Question: at which strain along [0001] under uniaxial stress does the mean nearest-neighbour distance of Ga2InP3 (P3m1) reach 2.3918 Å, within 0.0010 Å? Calculations with PET-OMat-S in UPET answer it. The set of possible settings is fixed. It consists of -3, -2, -1 and 0 %.

The first run is at −3 %. It gives 2.3839 Å. Because stretching a crystal usually moves its atoms apart and the current value is too low, the next setting to try is −2 %. This yields 2.3918 Å. The tolerance is met. The search stops here.